This section determines the pressure for which Ga2TeS (P4/mmm) attains a lattice parameter c of 5.461 Å, to within 0.005 Å, using LDA calculations in CP2K. It should be kept in mind that the runs are restricted to the settings 0, 1, 2, 3 and 4 GPa.

As a starting point, a run at 3 GPa yields 5.441 Å. Pressure usually shortens the lattice parameters, as is known from physics. With the current value too low, this fixes the side on which the next setting lies, and 1 GPa was therefore run. Its result was 5.489 Å.

Drawing a straight line through the last two runs places the target near 2.2 GPa. The closest setting that can be used is 2 GPa, and there the result is 5.464 Å. With this result the target of 5.461 Å is met within the tolerance, and the search ends.